## Finding the pressure that gives Os (hcp) the wanted Fermi velocity

To find the pressure that brings the Fermi velocity of Os (hcp) to 8.06 ×10⁵ m/s, within a tolerance of 0.01 ×10⁵ m/s, a sequence of PBEsol calculations was run with GPAW. Calculations are available only at 0, 2, 4 and 6 GPa, so the answer has to be drawn from these settings.

The opening run is made at 0 GPa and returns 8.02 ×10⁵ m/s. A value that is too low at the very end of the range leaves only the settings on one side to be tried, and the search accordingly moved to 2 GPa, where the result was 8.06 ×10⁵ m/s. This lies within the tolerance, and the search ended there.